# Searching over biaxial strain in the (001) plane for a target band gap in Mg2ScGa3O8 (Cm)

Here we search for one setting. What biaxial strain in the (001) plane brings the band gap of Mg2ScGa3O8 (Cm) to 2.428 eV? We accept any result within 0.007 eV. The runs use VASP with PBE. We can only run the calculation at a fixed set of settings. These are -1.5, -0.75, 0, +0.75 and +1.5 %.

We start at 0 %. The result is 2.513 eV. That is too high. One run does not tell us which way to go. So we make a second run, at −0.75 %. It gives 2.547 eV. Draw a straight line through the last two runs. It reaches the target at about +1.87 %. The nearest available setting is +1.5 %. It gives 2.432 eV. That meets the target of 2.428 eV. The answer is +1.5 %, with 2.432 eV. It took three runs.